**Setting the lattice parameter c of AlPd3Bi2I2 (I-4m2) through the pressure**

This workflow searches for the pressure that brings the lattice parameter c of AlPd3Bi2I2 (I-4m2) to 27.2988 Å (tolerance 0.0400 Å). Each run is a PBE+D3(BJ) calculation in VASP. The permitted settings are fixed at 0, 1.5, 3 and 4.5 GPa, and no other values can be requested.

We start at 0 GPa, which gives 27.8604 Å.

At this point the result is too high. It is known that pressure usually shortens the lattice parameters, so the search moves to 3 GPa, obtaining 27.2947 Å. This meets the target of 27.2988 Å within the tolerance, which concludes the search.